### Matching a wanted transverse speed of sound within crystals that contain oxygen

One candidate at a time, optB88-vdW calculations in SIESTA give the transverse speed of sound of 14 crystals that contain oxygen, until one reaches 4.27 km/s within 0.07 km/s.

Known from earlier work, the volume per atom of each candidate is shown below.

| candidate | volume per atom (Å³) |
|---|---|
| GaBiO3 (cubic perovskite) | 11.992 |
| GeO2 (P4_2/mnm) | 9.938 |
| Mg4SiPbO8 (F-43m) | 11.200 |
| SrO (P6_3/mmc) | 20.506 |
| BaTaO3 (cubic perovskite) | 13.938 |
| NbAlPb2O6 (Fm-3m) | 12.407 |
| IrO2 (I4_1/amd) | 12.289 |
| ZnCd3O4 (Pm-3m) | 12.578 |
| HfSO (P2_13) | 15.401 |
| Zn3CdO4 (Pm-3m) | 10.979 |
| SnO2 (Pbcn) | 12.629 |
| SrO (rock salt) | 17.344 |
| SiO2 (P4_2/mnm) | 8.111 |
| Pb2SeSO6 (Pm) | 15.784 |

Among crystals that contain oxygen, a larger volume per atom has mostly gone with a lower transverse speed of sound in earlier results, and the search uses this.

The first candidate is NbAlPb2O6, with a transverse speed of sound of 3.28 km/s. Too low. The next candidate should have a smaller volume per atom, so we take GeO2 (9.938 Å³). Its result is 4.23 km/s. This crystal is therefore the one sought, and the search ends after two runs.